Among 9 crystals that contain germanium, one is sought whose effective electron mass lies within 0.03 mₑ of 0.21 mₑ. Candidates are calculated one after the other, using revPBE in GPAW 26.7.0. Before these calculations, each structure had been relaxed with PBEsol.

Earlier calculations give the band gap of each candidate. They are listed below.

```
candidate,band gap (eV)
CdGeH2O4 (Pm),1.354
ZrSiGeO6 (P2),4.684
Ge2SnC3 (Cc),1.449
ZrGe2O6 (C222),4.225
Si4GeSnN8 (Pm),2.830
Cd2GeSnO6 (R3),0.848
HfSi4GeN8 (Pm),2.869
ZnTl2GeSe4 (I-42m),0.329
SiGeO4 (F-43m),4.332
```

For crystals that contain germanium, the band gap and the effective electron mass mostly rise together. Earlier results show this. The choice of the next candidate follows it.

The search starts with HfSi4GeN8. The result is 0.58 mₑ. The result is above the target. The next candidate should have a smaller band gap. Cd2GeSnO6, at 0.848 eV, gives 0.15 mₑ. Linear estimate from the last two results: band gap of about 1.130 eV. Nearest remaining candidate: CdGeH2O4, at 1.354 eV. Result: 0.26 mₑ. Search closed without a match after three runs. The results so far and the search rule put the wanted band gap between 0.848 eV and 1.354 eV. No untried candidate has a band gap in that interval. The closest result was that of CdGeH2O4, at 0.26 mₑ.